The question considered here is which biaxial strain in the (001) plane gives ScAl2GaN4 (P-42m) a mean nearest-neighbour distance of 1.966 Å, to within 0.001 Å. It is answered with PBE calculations carried out in GPAW 26.7.0. The set of settings at which calculations were possible is limited to -1.6, -0.8, 0, +0.8 and +1.6 %.

At 0 %, the initial run yields 1.957 Å. The value obtained so far is too low. Since stretching a crystal usually moves its atoms apart, the next run uses +0.8 %, which gives 1.962 Å.

The last two results, joined by a straight line, indicate a setting of about +1.44 %. The next run uses the closest available value, +1.6 %, and gives 1.966 Å. Since this agrees with the target of 1.966 Å to within the tolerance, the search concludes after three runs.